In this exercise we look for the share of O replaced by S at which InAgO2 (R-3m) has a density of 6.782 g/cm³, within 0.100 g/cm³. The calculations are done with PBEsol in the unnamed code. Runs are available only at 0, 25, 50, 75 and 100 %, and no intermediate settings may be used.

The first run, at 75 %, gives 5.794 g/cm³. We are below the target and do not yet know the direction to move in, so we calculate at 25 % as well and get 6.995 g/cm³. With the target bracketed by the runs at 25 % and 75 %, we take 50 % as the next setting and find 6.509 g/cm³. Both neighbouring settings, 25 % and 50 %, miss the target of 6.782 g/cm³, one from each side, and neither comes within the tolerance. We therefore take the closer, 25 %, with 6.995 g/cm³. A linear estimate between the two results suggests that the target would be met at about 36 %, a setting not among those available.